This search goes through 8 sheets that contain bromine one at a time, calculating the ionisation energy with AM05 in SIESTA, until one reaches 6.922 eV within 0.060 eV. From earlier calculations, the candidates have the following mean nearest-neighbour distances:

| candidate | mean nearest-neighbour distance (Å) |
|---|---|
| TiCdBrCl5 | 2.405 |
| ZnCd3Br8 | 2.714 |
| TiCdBr3Cl3 | 2.450 |
| LiSbBr4 | 2.791 |
| TiCdBr6 | 2.555 |
| NaSbBr4 | 2.844 |
| AgSbBr4 | 2.824 |
| CuSbBr4 | 2.727 |

Going by earlier results for sheets that contain bromine, candidates with a larger mean nearest-neighbour distance should mostly have a lower ionisation energy, so the choice is made on that basis.

The first candidate is NaSbBr4, with an ionisation energy of 6.631 eV.

Too low. A smaller mean nearest-neighbour distance should help, so LiSbBr4 (2.791 Å) comes next, giving 6.523 eV.

For LiSbBr4 the value went the wrong way despite the rule of thumb, which shows that the mean nearest-neighbour distance does not decide everything. We carried on. Since the value falls short, we chose ZnCd3Br8, with a smaller mean nearest-neighbour distance of 2.714 Å, and obtained 6.913 eV.

This meets the target of 6.922 eV, so it is the crystal in question.